Here the target is a strain normal to the plane of 1.53 % for In2Se2S (P-3m1), within 0.20 %, and the quantity we vary is the biaxial strain in the (0001) plane. Calculations are done with LDA in CP2K. Keep in mind that calculations are available only at -2, -1, +1 and +2 %, so the answer has to be one of these settings.

The calculation at +2 % comes out at -1.65 %.

So far the result is too low. Recall that a crystal that is stretched in a plane usually gets thinner across it. Following that, we try -1 % next and obtain 1.45 %.

This meets the target of 1.53 % within the tolerance, so no further runs are needed.